Matching a required mean nearest-neighbour distance within crystals of space group P4/mmm

Among 12 crystals of space group P4/mmm, one with a mean nearest-neighbour distance of 2.7866 Å (tolerance 0.0300 Å) is sought. The mean nearest-neighbour distance is calculated candidate by candidate using r2SCAN in the unnamed code. Known values of mean atomic mass for the candidates are as follows.

```
candidate,mean atomic mass (u)
CaSn3Se2S2,77.3
CoIrSi4,60.6
Sc2GaN3,33.6
TaW,182.4
NaMg2Ta3O10,48.4
K2RuMoO6,37.1
Sr2HfTiO6,49.8
Al4CuIr5,113.3
Ba2YNbO6,55.2
Sc2AlGa,46.7
Ni5SiAs,56.6
BaHfAl2O6,46.6
```

Earlier results for crystals of space group P4/mmm show that those with a higher mean atomic mass mostly have a larger mean nearest-neighbour distance, which guides the choice of candidate.

The first candidate is Al4CuIr5, with a mean nearest-neighbour distance of 2.5551 Å.

The value is below the target. The next candidate has a higher mean atomic mass: TaW, at 182.4 u, which gives 2.7827 Å.

The search is complete after two runs, as this is the crystal sought.